The mean nearest-neighbour distance of Cs2LiLaCl6 (Fm-3m) as a function of the shear strain between [001] and [110]

This part of the report searches for the shear strain between [001] and [110] that gives Cs2LiLaCl6 (Fm-3m) a mean nearest-neighbour distance of 2.7670 Å, within 0.0001 Å, based on calculations with PET-OMAD-S in UPET. Only the settings 0, +0.75, +1.5 and +2.25 % were available for the runs.

At 0 %, the first calculation gives 2.8002 Å.

Run one used an end setting and came out too high. That leaves settings on one side only. Next is +1.5 %, which gives 2.7670 Å. This meets the target of 2.7670 Å within the tolerance, which brought the search to an end.